## The strain along [100] under uniaxial stress needed for a target uniaxial stress in Al3Ni2Pt (Fmm2)

Goal: find the strain along [100] under uniaxial stress that brings the uniaxial stress of Al3Ni2Pt (Fmm2) to 2.22 GPa, give or take 0.50 GPa. Method: PBEsol, code: VASP 6.6.1. The setup allows runs at -2.4, -1.2, +1.2 and +2.4 % and at nothing in between.

The first run, at +2.4 %, gives 4.65 GPa. Our last value was too high, and since more stretching needs more tensile stress, we know where to look next. The run at -1.2 % gives -2.70 GPa.

Fitting a straight line to the last two runs gives an estimate of about +1.2 %. We take +1.2 %, as close as we can get, and obtain 2.47 GPa. That is close enough to 2.22 GPa to count, so the search ends after three runs.

All runs from the steps above are gathered here in order of execution.

```
strain (%)	uniaxial stress (GPa)
2.4	4.65
-1.2	-2.70
1.2	2.47
```